**Matching a target maximum zone-centre phonon frequency without LO shift in ScN (rock salt) by varying the biaxial strain in the (001) plane**

The maximum zone-centre phonon frequency without LO shift of ScN (rock salt) is to be brought to 358.16 cm⁻¹, within 4.00 cm⁻¹. The required biaxial strain in the (001) plane is found by runs with PBE, done in CP2K. Runs are possible only at 0, +1.5, +3 and +4.5 %.

The starting point is 0 %. There, 284.65 cm⁻¹ is found.

Too low a value was returned by the first run. That run had been made at an extreme setting. For this reason the remaining candidates all lie on one side, and +1.5 % is taken next. The result is 312.90 cm⁻¹.

The target is placed at about +3.9 % by a straight line through the last two runs. The run at +4.5 %, the nearest setting, gives 358.16 cm⁻¹.

This lies within the tolerance of the target. The search is finished after three runs.

The table below lists each run from the text above. The order is that in which the runs were made.

```
strain (%)  max. phonon at Γ, no LO shift (cm⁻¹)
0                                         284.65
1.5                                       312.90
4.5                                       358.16
```